**Finding the strain along [010] under uniaxial stress at which Ti3TaSi2Ge2 (Pmmm) reaches a target density**

We look for the strain along [010] under uniaxial stress that brings the density of Ti3TaSi2Ge2 (Pmmm) to 6.790 g/cm³ (tolerance 0.010 g/cm³), using MACE-MPA-0 in MACE. Runs are possible only at 0, +1.5, +3 and +4.5 %.

A run at 0 % opens the search with 6.923 g/cm³. Because stretching a crystal usually lowers its density, a value that is too high calls for a step toward +3 %. That run yields 6.796 g/cm³. The value falls within the tolerance. No further run is needed.